Dependence of the mean nearest-neighbour distance of TaB2 (P6/mmm) on the thickness of a film with (11-20) faces and search for a target value

Runs at different values of the thickness of a film with (11-20) faces were performed with PET-OMat-S in UPET 0.3.1 in order to bring the mean nearest-neighbour distance of TaB2 (P6/mmm) to 1.980 Å, within 0.001 Å. The settings accessible to the calculations are restricted to 4.6, 6.2, 7.7 and 9.3 Å.

The search is started at 9.3 Å, which yields 1.985 Å. With the first run placed at the extreme setting and its value too high, all remaining candidates lay on one side. Of these, 7.7 Å was calculated next and yielded 1.980 Å. This is within the tolerance of the target, 1.980 Å, and the search was ended after two runs.